The objective is a mean nearest-neighbour distance of 2.2483 Å for P (Cmce), to within 0.0004 Å, by adjusting the biaxial strain in the (010) plane. Each run is a PBE+D3(BJ) calculation in GPAW 26.7.0. Only the following settings can be evaluated: 0, +0.8, +1.6 and +2.4 %.

The search begins at +2.4 %, which gives 2.2490 Å. The value so far is too high. Since stretching a crystal usually moves its atoms apart, the next run uses +0.8 %, which gives 2.2396 Å. The results at +0.8 % and +2.4 % lie on either side of the target. A run at +1.6 %, between them, gives 2.2480 Å. This meets the tolerance, and the search is complete after three runs.